### Screening crystals of two elements by band gap

The aim is to find, among 13 crystals of two elements, one with a band gap of 6.446 eV to within 0.300 eV. Each candidate was calculated in turn with r2SCAN+D4 in VASP. Previous calculations provide the formation energy for every candidate, listed below.

```
candidate	structure	formation energy (eV/atom)
LiCl	I4/mmm	-2.0543
BiS2	P6_3/mmc	0.0031
CdS	rock salt	-0.7715
SeS3	Im-3m	0.4694
MgTe	wurtzite	-1.0599
Se3S	Im-3m	0.3145
InSe	R3m	-0.6690
LiCl	zinc blende	-2.1115
SiO2	P4_12_12	-3.0726
InN	zinc blende	-0.1686
InSe	zinc blende	-0.3264
AlAs	rock salt	-0.2756
Ga2Se5	C2/m	-0.4619
```

For crystals of two elements, earlier results show that a higher formation energy mostly goes with a smaller band gap. The choice of candidate follows this.

We began with LiCl (zinc blende), which gives 6.759 eV.

That is too high, so next is a crystal with a higher formation energy: LiCl (I4/mmm), at -2.0543 eV/atom. It gives 6.438 eV.

This is the crystal sought, so the search ends here.